This study searches among 12 crystals of space group Imm2 for one with a mean nearest-neighbour distance of 2.7356 Å, to within 0.0300 Å, calculating candidates one by one with LDA in CP2K.

The following table lists the candidates together with their known mean atomic mass.

\begin{tabular}{lr}
\hline
candidate & mean atomic mass (u) \\
\hline
Zn2CdS3 & 57 \\
Ge2SnSeS2 & 68 \\
Mg4Cd3O7 & 39 \\
ScAlGaN3 & 31 \\
Si2Sn & 58 \\
Cs3KAg4O4 & 78 \\
Al3SbP2 & 44 \\
Mg2Hg3O5 & 73 \\
Al2GaIn2As5 & 73 \\
Sc2GeTe3Se & 89 \\
Sn2Pb3Te3S2 & 131 \\
Sn5TeSe2S2 & 94 \\
\hline
\end{tabular}

In earlier results for crystals of space group Imm2, candidates with a higher mean atomic mass have mostly had a larger mean nearest-neighbour distance. This is used here to narrow the choice. The first calculation, for Ge2SnSeS2, yields a mean nearest-neighbour distance of 2.6220 Å. The result lies below the target, so the next choice is Cs3KAg4O4, with a higher mean atomic mass of 78 u. This gives 2.2875 Å. Against the rule of thumb, Cs3KAg4O4 gave a value further from the target. The mean atomic mass alone does not decide the outcome, and the search goes on. To raise the value toward the target, we move to a higher mean atomic mass with Sn2Pb3Te3S2, whose mean atomic mass is 131 u. Its result is 2.9606 Å. The result lies above the target, so the next choice is Sn5TeSe2S2, with a lower mean atomic mass of 94 u. This gives 2.8443 Å. As the result exceeds the target, we turn to a crystal with a lower mean atomic mass, namely Sc2GeTe3Se (89 u), which yields 2.7214 Å. This crystal meets the requirement, and the search is complete after five runs.